Among 11 crystals of space group R3m that contain phosphorus, we want one whose elastic constant C12 is 70 GPa, within 3 GPa. The elastic constant C12 comes from GFN1-xTB calculations in tblite 0.8.0, one crystal at a time.

We already know the mean nearest-neighbour distance of every candidate from earlier calculations:

```
candidate,mean nearest-neighbour distance (Å)
B4As2PN,1.86
Ga7SbAs5P,2.49
Ga5As2P3,2.45
Al2GaIn2P5,2.43
Al5As4P,2.40
Al3In4P7,2.47
Al3Ga2As2P3,2.41
In7As3P4,2.59
Al2Ga2BP5,2.29
Al5AsP4,2.40
GaB4P2N3,1.68
```

We use a trend from earlier results. In crystals of space group R3m that contain phosphorus, a larger mean nearest-neighbour distance usually comes with a lower elastic constant C12.

Candidate 1 is Ga5As2P3. We get an elastic constant C12 of 41 GPa. This falls short. We try Al5As4P, with a smaller mean nearest-neighbour distance of 2.40 Å. It gives 49 GPa. This is too low. So we pick a crystal with a smaller mean nearest-neighbour distance: Al2Ga2BP5, with 2.29 Å. It gives 62 GPa. The result is too low, so we go to a smaller mean nearest-neighbour distance. The next candidate is B4As2PN (mean nearest-neighbour distance 1.86 Å). We get 162 GPa. The search ends here without a match. From the results so far and the search rule, the wanted crystal should have a mean nearest-neighbour distance between 1.86 Å and 2.29 Å. No untried candidate lies in that range. The closest result was for Al2Ga2BP5, with 62 GPa.